The task is to find, among 16 crystals of two elements, one with a density of 3.904 g/cm³ ± 0.200 g/cm³. Candidates are calculated one after another with AM05 in ABINIT.

For every candidate, the mean atomic mass is known in advance:

```
candidate            mean atomic mass (u)
BaO (rock salt)                     76.66
MoP (WC type)                       63.46
SrSe (rock salt)                    83.30
SiSn7 (P3m1)                       107.38
PbSe (rock salt)                   143.09
AgMo (Cmmm)                        101.91
SnF2 (fluorite)                     52.24
MgS (rock salt)                     28.18
BN (NiAs type)                      12.41
TiAl (R-3m)                         37.42
BeO (wurtzite)                      12.51
RbBr (rock salt)                    82.69
ZnTe (wurtzite)                     96.49
BeTe (zinc blende)                  68.31
Rb2S (antifluorite)                 67.67
SrO (rock salt)                     51.81
```

For crystals of two elements, earlier results suggest that the mean atomic mass and the density mostly rise together. Candidates with a higher mean atomic mass are therefore expected to have a higher density.

Starting with BaO, the calculated density is 6.020 g/cm³. The result lies above the target, which points to a lower mean atomic mass. The next candidate is SrO, with 51.81 u, and it gives 5.078 g/cm³. A straight line through the last two results puts the target at a mean atomic mass of about 20.84 u. Of the remaining candidates, MgS comes nearest (28.18 u), and it gives 2.675 g/cm³. Joining the last two results by a straight line gives a mean atomic mass of roughly 40.27 u for the target. The nearest candidate left is TiAl (37.42 u), and it gives 3.805 g/cm³. The search stops at TiAl, whose value of 3.805 g/cm³ is close enough to 3.904 g/cm³. It took four runs.